**In2AsP (P-4m2): setting the lattice parameter a by adjusting the pressure**

To find the pressure at which In2AsP (P-4m2) has a lattice parameter a of 4.209 Å (within 0.002 Å), I did a series of PET-OMAD-S runs with UPET. The calculations can only be run at 0, 0.5, 1 and 2 GPa.

A first calculation at 2 GPa came out at 4.187 Å.

Because pressure usually shortens the lattice parameters, a value that is too low tells you which side of the range to search. I therefore went to 0.5 GPa and got 4.219 Å.

Drawing a straight line through the last two results gives about 0.97 GPa for the target. The closest setting I could use was 1 GPa, and there the result was 4.208 Å.

That falls within the tolerance, so no further runs were needed.

I've listed every run below in the order it was carried out.

```
pressure (GPa)  a (Å)
2               4.187
0.5             4.219
1               4.208
```